For SiO2 (rutile), the shear strain between [001] and [110] is sought at which the mean nearest-neighbour distance equals 1.750 Å within a tolerance of 0.001 Å. The calculations use non-SCC DFTB in DFTB+. At settings other than 0, +1.5, +3 and +4.5 %, no runs could be done.

Starting at 0 %, one obtains 1.754 Å. At the outermost setting the first result exceeds the target. The remaining candidates all lie on one side of it, so +3 % follows, with the result 1.745 Å.

A straight line fitted through the two latest points meets the target near +1.3 %. The closest setting available, +1.5 %, yields 1.750 Å. The result therefore agrees with the target of 1.750 Å within the tolerance, and no further run is needed.